The question is which of 9 crystals of four elements reaches a mean nearest-neighbour distance of 2.1147 Å, within 0.0300 Å. Candidates are calculated one after another using MACE-MPA-0+D3(BJ) in MACE. The mean atomic mass is already known for every candidate and is listed below.

```
candidate   structure  mean atomic mass (u)
BiAsN2F2         C2/c                  58.3
ScAlGa2O6          Cm                  30.7
BiSbTe2Se        C2/m                 133.0
Ba2SeSO6           Pm                  48.2
Cs3TaNb2O9       P4mm                  60.6
CaZrI2O2         P4mm                  69.5
LaYSc2O6        P-3m1                  41.4
TiSnPb2O6        Amm2                  67.7
Li2Bi2SO3        Imm2                  64.0
```

Guide for the choice: in earlier results for crystals of four elements, mean atomic mass and mean nearest-neighbour distance mostly rise together, a higher mean atomic mass with a larger mean nearest-neighbour distance.

Starting with Li2Bi2SO3: 2.2482 Å. The value lies above the target. A lower mean atomic mass is called for, and BiAsN2F2, at 58.3 u, gives 1.8449 Å. Since the value is too low, Cs3TaNb2O9 is tried next for its higher mean atomic mass of 60.6 u. It gives 2.1388 Å. That matches the target of 2.1147 Å within the tolerance. Search done after three runs.